Using PBEsol in the unnamed code, we search for the strain along [110] under uniaxial stress at which the mean nearest-neighbour distance of BP (zinc blende) lies within 0.0002 Å of 1.9578 Å. We are restricted to the settings -2, -1, 0, +1 and +2 %, and no other runs can be performed.

Our first run is made at -1 %, and it gives 1.9483 Å.

At this stage the value is too low. It is known that stretching a crystal usually moves its atoms apart, and so the setting +1 % should bring the value closer to the target. The run gives 1.9579 Å.

This is within the tolerance of the target, so the search ends here.